Selecting from crystals that contain molybdenum by mean nearest-neighbour distance

Which of 11 crystals that contain molybdenum reaches a mean nearest-neighbour distance of 2.668 Å, within 0.030 Å? We answer this with PBEsol in the unnamed code, calculating one candidate at a time.

Below, we list the mean atomic mass that is already known for each candidate.

| candidate | mean atomic mass (u) |
|---|---|
| TaW2Mo (P2/m) | 161.15 |
| TiCu2Mo (P-6m2) | 67.73 |
| TaNbMo2 (Heusler) | 116.44 |
| HfMoSi (Ima2) | 100.84 |
| Ti3Mo5 (Im-3m) | 77.92 |
| Pd8Mo (I4/mmm) | 105.26 |
| HfTaMoC3 (Imm2) | 81.90 |
| ZrMoO5 (Pm) | 38.17 |
| LuMoO4 (Cmmm) | 55.82 |
| CsHgMoS4 (F-43m) | 79.67 |
| TiAlMo2 (P4/mmm) | 66.69 |

The search draws on a trend from earlier results: crystals that contain molybdenum with a higher mean atomic mass mostly have a larger mean nearest-neighbour distance. For ZrMoO5, the first candidate, the calculation yields 1.878 Å. Since the value is too low, we move to a higher mean atomic mass and calculate TaNbMo2 (116.44 u), which yields 2.767 Å. A straight line through the last two results puts the target at a mean atomic mass of about 107.72 u. Among the remaining candidates, Pd8Mo comes nearest (105.26 u), and it gives 2.686 Å. This crystal reaches the target of 2.668 Å within the tolerance, and the search stops.